**Biaxial strain in the (001) plane and the minimum direct gap of MgO (rock salt): locating a target value**

The task is to find the biaxial strain in the (001) plane at which MgO (rock salt) has a minimum direct gap of 6.49 eV. A deviation of 0.01 eV is allowed. Each run is a calculation with HSE06@PBE, done in GPAW 26.7.0. Structure relaxation was done earlier, with PBE. The allowed settings are -2.4, -1.6, -0.8 and 0 %. We cannot run a calculation at any other setting.

The first setting is 0 %. The value there is 6.24 eV. Since the first run sits at the end of the range and gives a value that is too low, only one direction is open. We try -0.8 %. This gives 6.33 eV. Fit a straight line to the last two points. The target falls at about -2.22 %. So the next run is at -2.4 %. It gives 6.49 eV. The result lies within the tolerance. We are done after three runs.